Target: a formation energy of -0.508 eV/atom within 0.100 eV/atom. Candidates: 10 crystals that contain hafnium. Calculations: revPBE, Quantum ESPRESSO 7.5, one at a time.

The mean nearest-neighbour distance of each candidate is known from earlier calculations:

| candidate | structure | mean nearest-neighbour distance (Å) |
|---|---|---|
| HfN | rock salt | 2.2793 |
| Ba2HfTiO6 | Fm-3m | 2.2095 |
| Hf2TiC2N | P3m1 | 2.2471 |
| HfNbC2 | P4/mmm | 2.2814 |
| HfO2 | P4_2/nmc | 2.0749 |
| ZrHfC2 | P4/mmm | 2.3475 |
| Hf2NbC2N | P3m1 | 2.2646 |
| Zr3Hf | Cu3Au type | 3.2140 |
| HfTaC2 | P4/mmm | 2.2772 |
| Hf6SiSnB | P-6 | 2.6892 |

In earlier results for crystals that contain hafnium, the formation energy is mostly higher where the mean nearest-neighbour distance is larger. This is used to select among the candidates.

Starting with HfO2, the formation energy comes out as -3.332 eV/atom. Too low, so a crystal with a larger mean nearest-neighbour distance is next: Hf6SiSnB, with mean nearest-neighbour distance 2.6892 Å. It gives -0.472 eV/atom. -0.472 eV/atom for Hf6SiSnB is within the tolerance. Search finished after two runs.